**Searching crystals of two elements for the desired refractive index**

Among 8 crystals of two elements, the one with a refractive index of 2.104, within 0.030, was sought by calculating one candidate after another with PBE+D3(BJ) in ABINIT 10.8.3.

Earlier calculations give the band gap of every candidate, and these values are collected in the following table.

| candidate | structure | band gap (eV) |
|---|---|---|
| MgBr2 | CdI2 type | 4.4 |
| MgI2 | CdI2 type | 3.5 |
| MgCl2 | CdI2 type | 5.6 |
| BiBr3 | C2/m | 2.7 |
| PbI2 | CdI2 type | 2.2 |
| TeO3 | C2/m | 2.1 |
| BiCl3 | C2/m | 3.1 |
| BiI3 | C2/m | 2.3 |

The choice of candidates was guided by a trend seen earlier for crystals of two elements: where the band gap is larger, the refractive index is mostly lower.

The search begins with BiI3, which gives a refractive index of 2.553.

Being too high, the result leads to MgBr2, a candidate with a larger band gap of 4.4 eV. Its calculation gives 1.859.

A linear estimate from the two latest results places the target near a band gap of 3.7 eV, so MgI2, whose band gap of 3.5 eV is the closest among those remaining, is next. It gives 2.097.

The value is close enough to 2.104 to identify this crystal as the one sought, after three runs.